Which of 12 crystals of the CdI2 type has a density of 5.60 g/cm³, within 0.40 g/cm³? The density is calculated with PBE in the unnamed plane-wave code, one candidate at a time.

Listed below is the mean atomic mass, already available, for each candidate.

```
candidate  mean atomic mass (u)
Si2C                         23
Ta2Sn                       160
RbOs2                       155
MoSb2                       113
Al2Ni                        38
W2C                         127
IrRu2                       131
Ba2W                        153
CdW2                        160
CdF2                         50
Ge2Sn                        88
PtH2                         66
```

The choice is guided by earlier results for crystals of the CdI2 type. In these, a higher mean atomic mass mostly accompanies a higher density. Al2Ni is calculated first and gives a density of 4.49 g/cm³. Since the value is too low, the search moves to a higher mean atomic mass. CdF2, with 50 u, gives 4.60 g/cm³. To raise the value, a candidate with a higher mean atomic mass is taken: PtH2, at 66 u. The result is 9.66 g/cm³. No crystal was found. The mean atomic mass sought lies between 50 u and 66 u, according to the results obtained and the rule that directed the search. There is no untried candidate within these bounds. Of the crystals computed in three runs, CdF2 came closest, with 4.60 g/cm³.